Among 11 crystals that contain iodine, one with an electronic permittivity of 4.175, to within 0.060, is sought. Each candidate is calculated in turn with PBEsol in VASP 6.6.1.

For each candidate, the minimum direct gap is known from earlier calculations:

```
candidate	minimum direct gap (eV)
CaLi4Se2I2 (P4/mmm)	2.32
KIO3 (P2_1/m)	3.03
Li2HgI4 (P-42m)	1.52
K3Mo2IO7 (P6_3/mmc)	2.81
SrIF (P4/nmm)	4.31
Ag3IBr2 (I4/mmm)	2.42
Cs2IBrO6 (Cm)	3.08
Cs2RbI3 (I4/mmm)	3.82
SrICl (half-Heusler)	4.09
Na3I2Br (P4/mmm)	2.47
Li6PIO5 (F-43m)	5.28
```

For crystals that contain iodine, earlier results link the minimum direct gap to the electronic permittivity: where the minimum direct gap is larger, the electronic permittivity is mostly lower. The choice of candidates follows this. The first candidate is SrICl, with an electronic permittivity of 3.493. The result falls short of the target. Cs2RbI3, whose minimum direct gap is smaller at 3.82 eV, follows and gives 2.869. Cs2RbI3 goes against the rule of thumb and moves away from the target. Other factors than the minimum direct gap play a part, and the search goes on. With the value too low, the next candidate is Na3I2Br, with a smaller minimum direct gap (2.47 eV). It yields 3.676. The last two results, joined by a straight line, point to a minimum direct gap of about 1.64 eV. Li2HgI4, at 1.52 eV, is the closest left and gives 4.534. A straight line through the last two points suggests a minimum direct gap of about 1.92 eV, so CaLi4Se2I2, with 2.32 eV, is next. It gives 4.209. After five runs, CaLi4Se2I2 gives 4.209, which meets the target of 4.175.